Among 13 crystals of space group I4/mmm, I looked for one with a mean nearest-neighbour distance of 2.73 Å, within 0.03 Å. I calculated the mean nearest-neighbour distance with r2SCAN in GPAW, one candidate at a time.

For all candidates the mean atomic mass was known beforehand, as listed here.

```
candidate  mean atomic mass (u)
WSi2                         80
SrCo2As2                     71
Ba2IrO4                      76
InSn3                       118
Si                           28
AlIn3                        93
Mn2Ga                        60
BaRu2P2                      80
Ba3PtO4                      84
CdCu2                        80
SrAg2Ge2                     90
TaAl3                        65
V7Cu                         53
```

Earlier results show that, among crystals of space group I4/mmm, a higher mean atomic mass mostly goes with a larger mean nearest-neighbour distance. This guided which candidate I tried next. The first candidate was BaRu2P2. Its mean nearest-neighbour distance came out as 2.54 Å. Too low. I picked AlIn3 next, with a higher mean atomic mass of 93 u, and obtained 3.17 Å. Following a straight line through the last two results leads to a mean atomic mass of about 84 u. I ran Ba3PtO4, the nearest remaining candidate at 84 u, and obtained 2.31 Å. From a linear estimate through the last two results, the target lies near a mean atomic mass of 88 u. The closest remaining candidate is SrAg2Ge2, at 90 u. It gave 2.73 Å. The value is close enough to 2.73 Å, so this crystal is the one I wanted, found after four runs.